Search among crystals of space group Immm for a target band gap

To identify which of 10 crystals of space group Immm reaches a band gap of 3.45 eV, within 0.10 eV, the candidates are calculated in turn with optB88-vdW in CP2K. Structures relaxed previously with r2SCAN were used for these calculations.

For every candidate, the mean atomic mass is already available, as listed below.

```
candidate  mean atomic mass (u)
KNi2Sb2P2                  66.0
AlGa2N3                    34.7
ZrHf4N5                    87.5
LiC                         9.5
NaC                        17.5
Zr4HfO10                   46.9
Hf3Ti2C5                   69.1
Li9Bi2Sb                   50.2
AgW3                      164.8
Zr2HfN3                    67.2
```

For crystals of space group Immm, a higher mean atomic mass has mostly been found together with a smaller band gap. The next candidate is chosen on this basis.

1. A band gap of 0.00 eV is obtained for the first candidate, KNi2Sb2P2.
2. Too low a value is obtained, so the search moves to a lower mean atomic mass. For LiC, with 9.5 u, the result is 3.54 eV.

The crystal sought is thus found after two runs.